The question here is which of 10 crystals of three elements has a maximum zone-centre phonon frequency without LO shift of 842.71 cm⁻¹, within 20.00 cm⁻¹, with the maximum zone-centre phonon frequency without LO shift calculated for one candidate at a time at the PBEsol level in Quantum ESPRESSO. Previous calculations have established the volume per atom for each candidate, and the table that follows gathers these results.

```
candidate,volume per atom (Å³)
RbTlH2 (P4/mmm),19.46
YRu2Ge2 (I4/mmm),17.30
ScAlAg2 (Heusler),17.24
SrCa2Sb2 (P-3m1),35.04
YTlSe2 (R-3m),27.73
Sc3PbC (Pm-3m),18.26
SiSnC2 (P3m1),13.06
NaAgCl2 (P4/mmm),20.85
Na2IBr (P4/mmm),29.75
Ga2AsP (R3m),21.37
```

Earlier results for crystals of three elements point to a common trend: where the volume per atom is larger, the maximum zone-centre phonon frequency without LO shift is mostly lower. This relation guided the choice of candidates.

Beginning with ScAlAg2, one obtains a maximum zone-centre phonon frequency without LO shift of 238.94 cm⁻¹. Too low a result leads next to SiSnC2, whose volume per atom of 13.06 Å³ is smaller, and the calculation gives 844.99 cm⁻¹. The crystal thus satisfies the requirement, and the search concluded after two runs.